The problem is to find which of 10 crystals of space group Cmmm has a Debye temperature of 447.7 K, within 9.0 K. The Debye temperature is calculated with MACE-MPA-0 in MACE 0.3.16, for one candidate at a time. The mean atomic mass of each candidate is already known and is listed below.

| candidate | mean atomic mass (u) |
|---|---|
| InCo2Ni | 72.84 |
| Bi4TeSeO4 | 110.65 |
| GaFe2B2 | 40.61 |
| CoCu2Pt | 95.28 |
| MgBi2O6 | 59.81 |
| Ca8Bi4SO | 86.04 |
| NbIr2RuO8 | 58.87 |
| Co2NiCu | 60.03 |
| ZnFe5 | 57.43 |
| YWO4 | 56.12 |

Among crystals of space group Cmmm, a higher mean atomic mass has mostly gone together with a lower Debye temperature in earlier results. We use this tendency to choose among the candidates.

The first calculation, for MgBi2O6, yields a Debye temperature of 368.9 K. This is too low, so a crystal with a lower mean atomic mass is taken next: GaFe2B2, with a mean atomic mass of 40.61 u. It gives 586.1 K. Joining the last two results by a straight line, we expect the target at a mean atomic mass of roughly 52.84 u. Among the candidates left, YWO4 (56.12 u) is nearest, and its result is 443.1 K. The calculation for YWO4 gives 443.1 K, within the tolerance of the target, and the search is complete after three runs.